Calculations with PBE, run in CP2K, are used here to find which of 12 crystals of space group Cm that contain phosphorus has a minimum direct gap of 1.006 eV, within a tolerance of 0.060 eV, testing one candidate at a time. Before these calculations, each structure was relaxed with another method, PBEsol.

The mean atomic mass needs no new calculation, since it is known for every candidate. Here it is.

| candidate | mean atomic mass (u) |
|---|---|
| AlGa3P2N2 | 41 |
| AlIn5As2P4 | 73 |
| Al4AsP3 | 34 |
| In7As3P4 | 82 |
| Ga2AsP | 61 |
| AlB5As2P4 | 30 |
| Al7As3P4 | 38 |
| AlGaInP3 | 51 |
| GaIn3As2P2 | 78 |
| GaIn4AsP4 | 73 |
| Ga7As3P4 | 60 |
| Al3Ga2P4N | 36 |

In earlier results for crystals of space group Cm that contain phosphorus, the mean atomic mass and the minimum direct gap have mostly moved in opposite directions, so that a higher mean atomic mass meant a smaller minimum direct gap. The search follows this trend. For Al4AsP3, tried first, the minimum direct gap is 1.743 eV. The last result lies above the target, which calls for a higher mean atomic mass. The candidate Ga7As3P4, at 60 u, yields 1.176 eV. The result is above the target. Turning to a crystal with a higher mean atomic mass, we pick Ga2AsP (61 u) and get 1.006 eV. This is close enough to the target of 1.006 eV, so this crystal is the one the search was looking for, found after three runs.